**Search over biaxial strain in the (0001) plane for a set volume per atom of Nd2AlGaO6 (R-3)**

Target: a volume per atom of 11.107 Å³ for Nd2AlGaO6 (R-3), within 0.030 Å³. To get there, the biaxial strain in the (0001) plane is changed and each run is calculated in VASP 6.6.1 with PBEsol. Calculations are limited to -1.5, 0, +1.5 and +3 %.

Run 1, at 0 %, yields 10.880 Å³. Current value too low. As stretching a crystal usually gives it more volume, +3 % is the setting to try now. It gives 11.323 Å³. On a linear estimate the target lies at about +1.5 %. The closest setting that can be run is +1.5 %: 11.105 Å³. Target reached, and the search ends after three runs.